Finding the strain along [0001] under uniaxial stress that gives CoPtO2 (R-3m) a chosen density

For CoPtO2 (R-3m), the question is which strain along [0001] under uniaxial stress gives a density of 11.175 g/cm³ within 0.007 g/cm³. It is answered with PBE calculations, run in CP2K. The choice is limited to 0, +0.75, +1.5 and +2.25 %, since these are the only settings at which runs can be made.

A first run is made at 0 %. It gives 11.229 g/cm³. Here the value is too high, and stretching a crystal usually lowers its density. This points to +1.5 % as the next setting, which yields 11.161 g/cm³. The target falls between the values at 0 % and +1.5 %. A run at +0.75 %, between the two, gives 11.196 g/cm³. Since the results for +0.75 % and +1.5 % bracket 11.175 g/cm³ but neither is within the tolerance, no available setting meets the target. The closest result, 11.161 g/cm³, comes from +1.5 %. A linear estimate between the two puts the target at approximately +1.20 %.